# Selection of a crystal with a prescribed maximum zone-centre phonon frequency without LO shift from crystals of space group I4/mmm

This record addresses the following question: which of 10 crystals of space group I4/mmm has a maximum zone-centre phonon frequency without LO shift of 1916 cm⁻¹, within 10 cm⁻¹? The maximum zone-centre phonon frequency without LO shift is calculated for one candidate at a time with PBEsol in the unnamed code.

Each candidate's mean nearest-neighbour distance has already been calculated. The values are given in the table below.

```
candidate	mean nearest-neighbour distance (Å)
Ni8W	2.474
ThFe2Si2	2.434
K2Na3Cl5	2.812
CuAu2	2.659
ReGe2	2.675
Cd4Ni	2.610
Th2SbN2	2.576
NbAl5Ir2	2.591
RbN2	1.722
Sc2FeGe2Sn4	2.640
```

For crystals of space group I4/mmm, earlier results indicate that mean nearest-neighbour distance and maximum zone-centre phonon frequency without LO shift mostly move in opposite directions. Candidates with a larger mean nearest-neighbour distance are therefore expected to have a lower maximum zone-centre phonon frequency without LO shift.

1. The search starts with Ni8W, which gives 299 cm⁻¹.
2. Too low, so the search moves to a smaller mean nearest-neighbour distance. RbN2, with 1.722 Å, gives 1913 cm⁻¹.

The result is close enough to 1916 cm⁻¹, so this is the crystal that was looked for. The search took two runs.